For Bi2SeO2 (I4/mmm), the strain along [100] under uniaxial stress is varied until the uniaxial stress comes within 0.200 GPa of -1.360 GPa, with each setting calculated in the unnamed plane-wave code at the r2SCAN level. The available settings are limited to -1.5, -0.75, +0.75 and +1.5 %, and no runs are possible at other values.

Starting at +1.5 %, the first result is 1.920 GPa. Because more stretching needs more tensile stress and the current value is too high, +0.75 % is chosen for the next run. It yields 0.976 GPa. The last step went in the right direction but not far enough, so the next run is made further on, at -1.5 %. It gives -1.928 GPa. A linear estimate places the target at about -1.06 %. Since -0.75 % is the nearest setting available, the next run is made there, with a result of -0.947 GPa. Neither -1.5 % nor -0.75 % gives a result within the tolerance, although the target of -1.360 GPa lies between their results and no setting exists between them. The nearest result is -0.947 GPa, obtained for -0.75 %. By straight-line interpolation, the target would be reached at about -1.07 %.